The estimated Vickers hardness of crystals that contain antimony and a search for a target value

Which of 13 crystals that contain antimony has an estimated Vickers hardness of 5.5 GPa, within 0.1 GPa? I calculate the estimated Vickers hardness with PET-OMAD-S in UPET, one candidate at a time.

The following table lists the volume per atom for every candidate, as known from earlier calculations.

| candidate | structure | volume per atom (Å³) |
|---|---|---|
| Al2BSb3 | P3m1 | 25.204 |
| B4SbP3 | P-43m | 12.921 |
| Ga3SbAs2 | P3m1 | 24.600 |
| Ga3InSb3As | P3m1 | 28.503 |
| Al2InBSb2As2 | Amm2 | 24.213 |
| Al6SbAs3P2 | Cm | 22.911 |
| Al2GaIn2Sb5 | Cm | 31.046 |
| In4SbAs2P | Pmm2 | 28.917 |
| GaIn3Sb4 | R3m | 33.073 |
| AlGa4Sb5 | I-4m2 | 28.638 |
| Al2SbAs | P3m1 | 25.907 |
| Al2In2Sb3P | R3m | 29.261 |
| In3SbAs2 | P3m1 | 30.315 |

For crystals that contain antimony, earlier results suggest that the estimated Vickers hardness is mostly lower where the volume per atom is larger. I let this guide the search.

1. I begin the search with Ga3SbAs2 and obtain an estimated Vickers hardness of 5.1 GPa.
2. The result lies below the target. Next I take Al2InBSb2As2, with a smaller volume per atom of 24.213 Å³, and obtain 4.6 GPa.
3. For Al2InBSb2As2 the result went against the rule of thumb and away from the target. This tells me that more than the volume per atom matters, and I go on with the search. To bring the value up, I go to a crystal with a smaller volume per atom: Al6SbAs3P2 (22.911 Å³). It gives 5.5 GPa.

With this crystal I have found the one with 5.5 GPa, after three runs in all.